The task is to find, among 9 titanium-doped crystals, one whose substitution energy equals −4.783 eV within 0.200 eV. Calculations with r2SCAN+D3(BJ)-ATM in the unnamed plane-wave code are done one candidate at a time.

The table below gives the change in volume per atom of each candidate, taken from earlier calculations.

| candidate | crystal structure | defect | change in volume (%) |
|---|---|---|---|
| Al4Bi2O9 | Pbam | Ti-doped, cell of 30 atoms | −1.15 |
| SrMoO4 | I4_1/a | Ti-doped, cell of 24 atoms | 0.48 |
| VCu3S4 | P-43m | Ti-doped, cell of 32 atoms | 1.13 |
| MgInAg2F7 | Imma | Ti-doped, cell of 44 atoms | −1.13 |
| SrBi2O6 | P-31m | Ti-doped, cell of 27 atoms | −2.28 |
| NbB2 | P6/mmm | Ti-doped, cell of 24 atoms | −0.94 |
| Na3VO4 | I-42m | Ti-doped, cell of 32 atoms | 1.35 |
| GaCuSe2 | I-42d | Ti-doped, cell of 32 atoms | 0.55 |
| LaVO4 | P2_1/c | Ti-doped, cell of 24 atoms | 1.16 |

The choice is guided by a trend. For titanium-doped crystals, those with a larger change in volume per atom mostly show a higher substitution energy. The search starts with Ti-doped NbB2, which gives −1.203 eV. This is too high. The next candidate should have a smaller change in volume per atom. We take Ti-doped SrBi2O6, with a change in volume per atom of −2.28 %. It gives −4.891 eV. The result matches the target of −4.783 eV. This crystal is the one sought.